## Screening crystals of space group P6/mmm that contain zirconium by shear modulus

Among 8 crystals of space group P6/mmm that contain zirconium, one with a shear modulus of 42.62 GPa is sought. The tolerance is 2.00 GPa. Candidates are calculated one after the other with PET-OMat-S in UPET. The table below shows the volume per atom for each candidate. These values come from earlier calculations.

\begin{tabular}{lr}
\hline
candidate & volume per atom (Å³) \\
\hline
CaZrCo10 & 13.387 \\
Zr & 23.168 \\
BaZrNi10 & 13.820 \\
ZrB2 & 10.298 \\
ZrCr3B2 & 11.411 \\
ZrFe6Si6 & 12.342 \\
CaZrNi10 & 13.144 \\
SrZrNi10 & 13.470 \\
\hline
\end{tabular}

Earlier results for crystals of space group P6/mmm that contain zirconium show a trend. Those with a larger volume per atom mostly have a lower shear modulus. This guides the choice. The rule applies only to crystals of space group P6/mmm that contain zirconium.

A first calculation for ZrB2 gives 223.37 GPa. This lies above the target. The search moves to a larger volume per atom. The candidate is Zr (23.168 Å³), and it gives 43.01 GPa. That is the crystal looked for. No further candidates are needed.